There are 14 films that contain aluminium. We need one with an ionisation energy of 5.9 eV within 0.1 eV. Each candidate is run separately with r2SCAN in VASP 6.6.1.

From earlier calculations, the band gap of every candidate is known. It is listed below.

```
candidate	crystal structure	film	band gap (eV)
AlGaInAs3(11-20)	P3m1	4.1 Å	2.0
AlGaAsN(11-20)	R3m	7.1 Å	0.8
AlGaPN(11-20)	P3m1	8.7 Å	1.1
Al3As2P(100)	I-4m2	8.0 Å	1.5
Al2GaInSb4(010)	Cm	8.8 Å	1.0
Al3InBAs5(11-20)	R3m	5.9 Å	0.3
GaAlSb2(010)	Pmc2_1	15.0 Å	0.9
AlIn2SbAs2(100)	Imm2	6.5 Å	0.5
AlP(10-10)	wurtzite	16.7 Å	2.2
AlPO4(110)	C222_1	5.1 Å	6.6
Sc3AlN4(11-20)	R-3m	6.2 Å	1.5
Sc4AlGaN6(010)	C2/m	13.8 Å	1.0
Al4AsP3(010)	Cm	9.8 Å	1.3
Al3GaIn2As3P3(010)	Cm	12.1 Å	1.5
```

Earlier results on films that contain aluminium are used here. In that group, the ionisation energy is mostly higher where the band gap is larger.

First candidate: Sc4AlGaN6(010). Its ionisation energy is 3.4 eV. The value falls short. A crystal with a larger band gap should help. AlP(10-10), at 2.2 eV, gives 5.9 eV. This crystal fits the target 5.9 eV. The search ends here, after two runs.